### Required strain along [001] under uniaxial stress for a given transverse strain of MgF2 (rutile)

I need the strain along [001] under uniaxial stress at which MgF2 (rutile) has a transverse strain of −0.5 %, with a tolerance of 0.1 %. To find it I ran PBEsol+D3 calculations in SIESTA 5.4.2 at several settings. For this check, calculations are possible at -2, -1, +1 and +2 % only, and I cannot add intermediate settings.

At −1 % the result is 0.3 %. The value so far is too high. Since a crystal that is stretched in one direction usually shrinks across it, I moved to +1 %, which gave −0.3 %. A linear estimate from the last two points puts the target near +1.7 %. I ran the closest setting, +2 %, and got −0.6 %. The result is within tolerance of the target, so no further runs are needed. Total: three runs.

For reference, I have collected all runs in the table that follows, in the order in which they were made.

| strain (%) | transverse strain (%) |
|---|---|
| −1 | 0.3 |
| 1 | −0.3 |
| 2 | −0.6 |